On the biaxial strain in the (001) plane needed for a given lattice thermal conductivity at 300 K in CaF2 (fluorite)

For CaF2 (fluorite), the aim is a lattice thermal conductivity at 300 K of 6.9 W/(m K), within 0.1 W/(m K), and the biaxial strain in the (001) plane needed for it is sought through calculations with PET-OMat-S in UPET 0.3.1. Runs could be performed at -1.5, -1, -0.5 and 0 % and at no other settings.

The first run, at -0.5 %, gives 7.4 W/(m K). The value exceeds the target, and with only one run the direction is unknown. A second run at -1 % gives 7.9 W/(m K). The last two runs, joined by a straight line, point to about 0.00 %. The closest available setting, 0 %, gives 6.8 W/(m K). The result falls within the tolerance, which concluded the search.